At which pressure does the entropy at 298 K of CaSe (rock salt) reach 34.3 J/(K·mol of atoms), within 0.1 J/(K·mol of atoms)? Calculations with PET-OMAD-S in UPET answer this. Only the values 0, 1, 2 and 4 GPa can be sampled in the calculations.

The search begins at 1 GPa, which gives 34.7 J/(K·mol of atoms).

Too high so far. To find the direction, a second run is made at 2 GPa, giving 34.1 J/(K·mol of atoms). None of the available settings fits. The target of 34.3 J/(K·mol of atoms) lies between the results of the neighbouring settings 1 GPa and 2 GPa. Neither is close enough. The best is 2 GPa, which gives 34.1 J/(K·mol of atoms). By a straight line, the target would be reached at about 1.7 GPa.